We seek the biaxial strain in the (0001) plane at which the density of BAs (P6_3/mmc) comes to 4.16 g/cm³, within 0.02 g/cm³. Each run is a calculation with rev-vdW-DF2 in VASP 6.6.1. Calculations can be run only at the settings -3, -1.5, 0, +1.5 and +3 %.

A first calculation at 0 % gives 3.91 g/cm³. At this stage the value is too low. Because stretching a crystal usually lowers its density, the search moves to -3 %. The result is 4.16 g/cm³. With this result the target is met within the tolerance. In total the search took two runs.